Aim: the share of Y replaced by Lu that brings the density of YBiO3 (P3m1) to 8.5 g/cm³, within 0.1 g/cm³. Method: PBE in VASP. My calculations are restricted to the settings 0, 33.3, 66.7 and 100 %, so I cannot evaluate any value in between.

Run 1 is at 0 %. It gives 7.7 g/cm³.

Because the starting setting was already at the edge of the range and its result was too low, the search can only move in one direction. I take 33.3 % and obtain 8.5 g/cm³.

With this the target is met, and I close the search after two runs.